At which biaxial strain in the (010) plane does the strain normal to the plane of PtIr7 (Cmmm) come to 1.03 %, within 0.20 %? This is found out here by a series of calculations with PBEsol, carried out in VASP. Runs are restricted to a fixed set of settings, namely -2.4, -1.2, +1.2 and +2.4 %.

A value of 2.11 % is found in the first run, which is made at −2.4 %.

The result obtained so far is too high. This can be corrected by using the fact that a crystal that is stretched in a plane usually gets thinner across it. On that basis +1.2 % is chosen, giving −1.03 %.

If a straight line is drawn through the last two results, the target is reached at about −1.2 %. The run is made at the nearest available setting, −1.2 %, and gives 1.06 %.

The required accuracy has been reached, and the search is finished with three runs.